Which of the crystals that contain tellurium has the wanted maximum zone-centre phonon frequency without LO shift

The aim is to find, among 9 crystals that contain tellurium, one with a maximum zone-centre phonon frequency without LO shift of 549.9 cm⁻¹ (tolerance 10.0 cm⁻¹). Each candidate is calculated in turn with MACE-MPA-0 in MACE 0.3.16.

The table lists the volume per atom for each candidate, from previous calculations.

```
candidate    structure  volume per atom (Å³)
RbYTe2        P6_3/mmc                 38.18
GaIn2TlTe6       P-6m2                 35.46
MoTeO6            P4mm                 14.22
ScCuTe2           P3m1                 26.29
CaTe4S            Cmcm                 37.18
GeTe4C              Cc                 33.17
In8Te3SO8       P4/mmm                 17.48
RbTe2O6          Fd-3m                 16.26
Sr3Zr2Te3S4       I4mm                 31.27
```

Earlier results for crystals that contain tellurium show that those with a larger volume per atom mostly have a lower maximum zone-centre phonon frequency without LO shift. That guides the choice here.

1. I started with GaIn2TlTe6. Result: 160.6 cm⁻¹.
2. Below target, so the next candidate has a smaller volume per atom: In8Te3SO8 at 17.48 Å³. It gives 543.4 cm⁻¹.

This crystal meets the target within the tolerance. Total: two runs.